**Band gap among crystals that contain zinc**

Among 12 crystals that contain zinc, one with a band gap of 3.3 eV, within 0.1 eV, was sought. Candidates were calculated one after another with GLLB-SC, using GPAW. All crystals were taken in structures that had already been relaxed with PBEsol.

Each candidate's mean atomic mass had been known before the search and is given here.

```
candidate            mean atomic mass (u)
ZnAg2SnS4 (I-42m)                    66.0
MgZn3S4 (Pm)                         43.6
ZnCd3Te4 (P3m1)                     114.1
Zn2Cd2TeSe2S (P3m1)                  84.1
ZnCd3S4 (P3m1)                       66.4
MgZnSe2 (Cm)                         61.9
MgZnSeS (Pmm2)                       50.2
SrCaZnN2 (Cmcm)                      44.2
Zn3CdSe4 (P-43m)                     78.1
Zn3As2S2Cl8 (C2/m)                   46.2
Mg3ZnCd2Te6 (Cm)                     94.1
ZnO (wurtzite)                       40.7
```

The search was guided by a trend seen earlier for crystals that contain zinc: where the mean atomic mass was higher, the band gap was mostly smaller. The calculation for ZnCd3Te4, the starting candidate, gave 1.4 eV. The result was too low, so a crystal with a lower mean atomic mass was taken next: ZnCd3S4, whose mean atomic mass is 66.4 u. It gave 2.6 eV. A candidate with a lower mean atomic mass was needed because the result was too low. MgZnSeS, with 50.2 u, gave 3.8 eV. From the last two results, a straight line gave a mean atomic mass of about 57.0 u for the target. MgZnSe2, at 61.9 u, was the nearest remaining crystal and gave 3.3 eV. This was the crystal sought, and the search ended after four runs.